We searched for the biaxial strain in the (111) plane at which the in-plane stress of SiGe7 (P-43m) equals −3.3 GPa to within 0.3 GPa. All runs used LDA as implemented in CP2K. No setting other than -1.6, -0.8, +0.8 and +1.6 % is accessible to the calculations.

At −0.8 %, the first calculation gave −1.6 GPa.
So far the result is too high. It is known that more stretching needs more tensile stress. The search therefore moves to −1.6 %. There the value is −3.2 GPa.
This lies within the tolerance of the target value. No further runs are needed.